Which of the crystals of space group Cc has the wanted mean nearest-neighbour distance

We look for a crystal among 9 crystals of space group Cc with a mean nearest-neighbour distance of 2.062 Å. A result within 0.020 Å counts. Each candidate is calculated on its own with r2SCAN in VASP. For each candidate, the mean atomic mass is known in advance. The values are listed here.

| candidate | mean atomic mass (u) |
|---|---|
| AgHgPS3 | 73 |
| Na4FeO3 | 24 |
| RuWN2 | 78 |
| Mg2TiGeO6 | 27 |
| AgHgAsS3 | 80 |
| GaIn3N4 | 59 |
| GaCuHg2Se3S | 100 |
| AgHgSbS3 | 88 |
| AgHgBiS3 | 102 |

Among crystals of space group Cc, a higher mean atomic mass mostly goes with a larger mean nearest-neighbour distance. This is known from earlier results. It guided my choice.

For AgHgAsS3, the first candidate, we get 2.344 Å.

This is too high. So we pick a crystal with a lower mean atomic mass: Mg2TiGeO6, with 27 u. It gives 1.817 Å.

A linear estimate from the last two results gives a mean atomic mass of about 52 u. GaIn3N4 is the closest of the remaining candidates, with 59 u. It gives 2.052 Å.

That matches the target of 2.062 Å within the tolerance. The search ends with this crystal.